## Finding the biaxial strain in the (110) plane that gives Zr3HfC4 (Pm-3m) the wanted mean nearest-neighbour distance

What we want is the biaxial strain in the (110) plane at which Zr3HfC4 (Pm-3m) has a mean nearest-neighbour distance of 2.3487 Å, give or take 0.0030 Å. To find it, we run PET-OMat-S calculations in UPET. Our options for the calculation are -2.4, -1.2, 0, +1.2 and +2.4 %. Any answer has to be one of these.

First we try +2.4 %, which gives 2.3609 Å. Here is the reasoning. The value is too high, and stretching a crystal usually moves its atoms apart. Following that, we pick 0 % and get 2.3466 Å. Close enough to 2.3487 Å, and the search ends after two runs. An interpolation between the runs gives about +0.35 % as the setting for exactly 2.3487 Å.